Finding the biaxial strain in the (001) plane at which InTe (I4/mcm) reaches a given volume per atom

At which biaxial strain in the (001) plane does the volume per atom of InTe (I4/mcm) reach 31.99 Å³, within 0.07 Å³? Calculations with PBEsol in VASP answer this. No setting other than 0, +1, +2 and +3 % can be run.

The run at 0 % comes first and gives 30.62 Å³. The value so far is too low. Since stretching a crystal usually gives it more volume, the next setting is +2 %, which gives 31.52 Å³. A straight line through the last two runs reaches the target near +3.0 %. The nearest available setting, +3 %, gives 31.98 Å³. This lies close enough to the target of 31.99 Å³, and the search is complete after three runs.